For La3Si2N3O4 (Immm), the biaxial strain in the (001) plane giving a density of 6.49 g/cm³, to within 0.01 g/cm³, was sought through a series of calculations with MACE-MPA-0 in MACE. Calculations could be carried out only at 0, +0.75, +1.5 and +2.25 %.

Starting at 0 %, the calculation returned 6.62 g/cm³.

The value so far was too high. Since stretching a crystal usually lowers its density, the next run used +0.75 %, which gave 6.57 g/cm³.

From the last two runs, a linear estimate placed the target at roughly +1.95 %. The nearest setting available was +2.25 %, which gave 6.49 g/cm³.

With this value inside the tolerance, the search was complete after three runs.

Each of the runs described above appears in the table below, in the order in which it was made.

```
strain (%)	density (g/cm³)
0	6.62
0.75	6.57
2.25	6.49
```